### Sifting through crystals that contain phosphorus for a given Debye temperature

There are 12 crystals that contain phosphorus to choose from, and the target is a Debye temperature of 344 K, within 5 K. Each candidate gets its own GFN1-xTB calculation in tblite. Earlier calculations already give the mean nearest-neighbour distance of each candidate, as the table shows.

| candidate | mean nearest-neighbour distance (Å) |
|---|---|
| Al2AsP (Cm) | 2.38 |
| Al2InAsP2 (I-4m2) | 2.41 |
| Al2GaAs2P (Cm) | 2.40 |
| AlGa4InAs5P (Cm) | 2.44 |
| In4AsP3 (R-3m) | 2.69 |
| AlIn2AsP2 (P3m1) | 2.49 |
| Al2GaIn2P5 (R3m) | 2.43 |
| AlIn4P5 (R3m) | 2.52 |
| GaB3P2N2 (Cm) | 1.77 |
| GaInAsP (Pmm2) | 2.50 |
| AlGa3SbP3 (Amm2) | 2.42 |
| Al2Ga3InP6 (Pm) | 2.42 |

Earlier results for crystals that contain phosphorus show that those with a larger mean nearest-neighbour distance mostly have a lower Debye temperature, which helps guide the choice.

1. The first candidate is AlIn4P5, and its Debye temperature comes out as 286 K.
2. Below the target, then. Next in line is Al2InAsP2, chosen for its smaller mean nearest-neighbour distance of 2.41 Å, and it gives 317 K.
3. A linear estimate aims at a mean nearest-neighbour distance of about 2.31 Å, and Al2AsP, at 2.38 Å, is the nearest candidate remaining. It gives 391 K.
4. Above the target, then. Next in line is Al2GaAs2P, chosen for its larger mean nearest-neighbour distance of 2.40 Å, and it gives 345 K.

This crystal fits, and the search ends here.